The task is to pick out, from 14 single layers, one that has an electron affinity of 2.36 eV within 0.10 eV. We calculate the electron affinity for a single candidate at a time with PW91, run in SIESTA 5.4.2.

For each candidate we also know the band gap from previous calculations. These values are collected in the following table.

```
candidate    band gap (eV)
CrBr2Cl              1.523
InS                  2.024
Bi2Sb2Te3S3          0.725
CrMoGe2Te6           0.337
AlF3                 8.453
ZrHfPtS6             1.313
PtSe2                1.321
CrCl3                1.765
AlCl3                5.349
GaCl3                3.667
PbBr2                2.809
HfPtSe4              0.860
WMoS4                1.672
BiSbTeSe2            0.867
```

We can let earlier results guide the search. Among single layers, those with a larger band gap have mostly shown a smaller electron affinity. To get started, we calculate PbBr2 and obtain 4.34 eV. This is too high, so we next try a crystal with a larger band gap: AlF3, whose band gap is 8.453 eV. It gives 2.32 eV. With this result we have found the crystal we were after, and no further calculations are needed. In total, the search for 2.36 eV took two runs.